This section determines the share of Ag replaced by Co for which Ag (fcc) attains a net spin moment per atom of 1.3 μB, to within 0.1 μB, using PBE calculations in VASP. For this question, the available settings are 25, 50, 75 and 100 %. Runs at any setting in between cannot be made.

The search begins at 100 %, where the result is 1.6 μB.
The search began at one of the two extreme settings, and the value obtained there was too high. This leaves only the settings on a single side as options, and 50 % was run next. It gave 0.9 μB.
A linear estimate from the last two points puts the target at roughly 79 %. The next run is therefore made at 75 %, the nearest available setting, and gives 1.3 μB.
The value now agrees with the target of 1.3 μB within the tolerance, and the search is complete after three runs.